The goal is to find the share of B replaced by Al at which the mean nearest-neighbour distance of BN (zinc blende) comes to 1.601 Å, give or take 0.020 Å. The tool for this is PW91, run in Quantum ESPRESSO. Runs were possible at a fixed set of values, namely 0, 25, 50, 75 and 100 %.

The search begins at 75 %, which gives 1.747 Å. So far the value is too high. To learn which way to move, we also run at 25 %. That gives 1.646 Å. A straight line through the last two runs reaches the target at about 3 %. The nearest available setting is 0 %, which gives 1.569 Å. The search stops here with no setting that fits. Neighbouring settings 0 % and 25 % give results on either side of 1.601 Å. Neither is within the tolerance. Setting 0 % comes closest, with 1.569 Å. Linear interpolation puts the target at around 10 %.